We look for a crystal with a Young's modulus of 205.36 GPa, allowing 9.00 GPa. There are 13 candidates, all crystals of two elements. The calculations use PET-OMat-S in UPET, one candidate at a time. Earlier calculations give the volume per atom of each candidate. The table lists them.

```
candidate    structure  volume per atom (Å³)
NbW5              Cmmm                 16.47
CaSi2           P4_332                 21.64
Co2Rh        CdI2 type                 12.20
Mg5Hg             P2/m                 22.25
Ni3Pd       Cu3Au type                 12.00
PrY               R-3m                 34.11
GeO2            P3_121                 14.39
ZrMo2      cubic Laves                 18.39
AlMo3       Cu3Au type                 15.47
NiPd              Pmmn                 13.20
CuO           P4_2/mmc                 11.08
Zr2Pd           I4/mmm                 20.13
ZnRh         CsCl type                 13.81
```

Among crystals of two elements, earlier results link volume per atom and Young's modulus. A larger volume per atom mostly means a lower Young's modulus. We pick candidates on that basis.

First candidate: CaSi2. Result: 41.64 GPa. That is too low. So a crystal with a smaller volume per atom is next: Ni3Pd, with 12.00 Å³. It gives 210.09 GPa. This is the crystal we were looking for.